The search covers 11 crystals of space group I-42m, with the aim of finding a formation energy of −0.3835 eV/atom (tolerance 0.0900 eV/atom). Candidates were calculated one after another with SevenNet-0 in SevenNet 0.13.0. Earlier calculations give the following values of the volume per atom for the candidates.

\begin{tabular}{lr}
\hline
candidate & volume per atom (Å³) \\
\hline
K3NbO8 & 16.268 \\
SrRu2PbO6 & 12.591 \\
Na2CaSiO4 & 13.025 \\
ZrAl2PbSe6 & 22.938 \\
Mg2GaCuS4 & 21.040 \\
Cs3NbO8 & 20.364 \\
ZnCu2PbSe4 & 24.805 \\
ZrHf2SnO8 & 11.625 \\
BaHf2SnO6 & 14.424 \\
BaHf2PbO6 & 14.509 \\
Rb3NbO8 & 18.038 \\
\hline
\end{tabular}

Among crystals of space group I-42m, a larger volume per atom has mostly gone with a higher formation energy in earlier results, and the selection was made accordingly.

The search starts with BaHf2SnO6, which gives −2.9562 eV/atom. The result is too low. The next candidate, ZnCu2PbSe4, has a larger volume per atom (24.805 Å³) and gives −0.3354 eV/atom. This crystal is the one sought, and the search ends after two runs.